**Screening of crystals that contain vanadium for a given formation energy**

Objective: a formation energy of -0.5194 eV/atom ± 0.0500 eV/atom among 10 crystals that contain vanadium. Method: PBE in ABINIT 10.8.3, one candidate per run.

The mean nearest-neighbour distance of each candidate is known from earlier calculations and is listed below.

\begin{tabular}{lrr}
\hline
candidate & structure & mean nearest-neighbour distance (Å) \\
\hline
TaV3 & Fm-3m & 2.68 \\
Ta2VN3 & P-62m & 2.01 \\
HfV2 & cubic Laves & 2.74 \\
V2W3N5 & P-6m2 & 2.14 \\
NbV & CsCl type & 2.74 \\
Zr2VB6 & R-3m & 2.00 \\
Ta2VB6 & R-3m & 1.96 \\
VN & WC type & 2.06 \\
VC & rock salt & 2.08 \\
TaV2 & cubic Laves & 2.67 \\
\hline
\end{tabular}

In earlier results for crystals that contain vanadium, mean nearest-neighbour distances and formation energies mostly moved in the same direction: a larger mean nearest-neighbour distance, a higher formation energy. This trend guides the selection here. The search begins with VN, for which the result is -1.1968 eV/atom. This is too low, so a crystal with a larger mean nearest-neighbour distance is next: TaV2, with 2.67 Å. It gives -0.1091 eV/atom. The value exceeds the target. Next is V2W3N5, which has a smaller mean nearest-neighbour distance (2.14 Å). Result: -0.5565 eV/atom. The search ends here with this crystal. Total: three runs.